**Finding the strain along [001] under uniaxial stress that gives Ge9Sn (Imm2) its wanted mean nearest-neighbour distance**

At which strain along [001] under uniaxial stress does the mean nearest-neighbour distance of Ge9Sn (Imm2) reach 2.470 Å, within 0.001 Å? Calculations with LDA in SIESTA 5.4.2 answer this. Only the settings -0.8, 0, +0.8 and +1.6 % are available for a run, and the search stays within them.

The first run, at 0 %, gives 2.467 Å. So far the value is too low. We know that stretching a crystal usually moves its atoms apart. This points to +0.8 % as the next setting, and it yields 2.470 Å. The search ends here, since the result matches 2.470 Å within the tolerance.